For BeO (wurtzite), the strain along [0001] under uniaxial stress is sought at which the elastic constant C13 equals 122.9 GPa within a tolerance of 3.0 GPa. The calculations are done with PBEsol in Quantum ESPRESSO 7.5. The settings for which runs can be made are limited to -3.6, -2.4, -1.2 and 0 %. Values between or beyond these cannot be calculated.

A first run is made at 0 %. It gives 91.2 GPa.

The first run, at the extreme setting, gave a value that was too low, which leaves only one direction open. The run at -2.4 % comes next and yields 115.5 GPa.

The straight line through the two most recent results meets the target at roughly -3.1 %. At -3.6 %, the nearest setting available, the result is 128.4 GPa.

No available setting meets the target of 122.9 GPa. The neighbouring settings -3.6 % and -2.4 % bracket it, yet both results fall outside the tolerance. The nearest is -3.6 %, at 128.4 GPa, and linear interpolation between the two places the target at about -3.1 %.